Which of 14 crystals that contain boron comes to a minimum optical phonon frequency of 178.2 cm⁻¹, within 6.0 cm⁻¹? Calculations with PET-OMat-S in UPET, made one candidate at a time, answer this. I list below the bulk modulus of the candidates, as known from earlier calculations.

```
candidate,bulk modulus (GPa)
B2TeS2 (I4_1md),74.00
ZnRuB4 (Pmm2),202.80
Fe3NiB4 (Pm),257.86
MnFeB (Ima2),166.20
EuB6 (Pm-3m),146.67
AlGa2BN4 (P-42m),209.41
Fe7NiB4 (Cmm2),231.07
Ga2InBSb4 (Pmm2),49.55
AlGa2BSb4 (R3m),52.69
Nb3VB4 (Pm),260.41
InB2AsP2 (I-4m2),103.97
BaMoB2O6 (R-3),96.38
InB2N3 (P3m1),211.63
MnCr2CoB2 (Cm),251.57
```

Earlier results for crystals that contain boron show that those with a higher bulk modulus mostly have a higher minimum optical phonon frequency, and I used this to guide the choice.

A first calculation for ZnRuB4 gave 87.9 cm⁻¹. With the result too low, a higher bulk modulus was called for, and Nb3VB4 (260.41 GPa) came next, giving 205.9 cm⁻¹. A straight line through the last two results put the target at a bulk modulus of about 246.89 GPa. Of the remaining candidates, MnCr2CoB2 came nearest (251.57 GPa) and gave 176.3 cm⁻¹. With this result inside the tolerance, this crystal is the one sought, found after three runs.